Among 8 films that contain selenium, you look for an ionisation energy of 4.200 eV, with a tolerance of 0.050 eV. The calculations run one by one in PySCF with PW91. The structures come from an earlier relaxation with PBEsol, not with the method used here. For each candidate we already know the band gap from previous calculations, as the table shows.

```
candidate,crystal structure,film,band gap (eV)
Sn3Te2Se(10-10),P-3m1,15.1 Å,0.151
CdSe(110),–,"9 Å, Se at the surface",1.479
Hg2SeS(11-20),P3m1,6.4 Å,1.345
Cd2SeS(110),–,"9 Å, S at the surface",1.463
CdPbSe2(11-20),R-3m,8.3 Å,1.007
GeSnTeSe(010),R3m,6.3 Å,0.345
SnSe2(110),I-42d,10.2 Å,1.112
Cd2TeSe(110),–,"9 Å, Te at the surface",1.358
```

Earlier results for films that contain selenium show that a larger band gap mostly goes with a higher ionisation energy. We use this to choose the next candidate. The first candidate is CdPbSe2(11-20), and its ionisation energy comes out as 4.856 eV. The result lies above the target. You move to a smaller band gap and pick GeSnTeSe(010) (0.345 eV), which yields 4.604 eV. To bring the value down, you take Sn3Te2Se(10-10), with a smaller band gap (0.151 eV), and obtain 4.222 eV. That matches the target of 4.200 eV, and the search ends after three runs.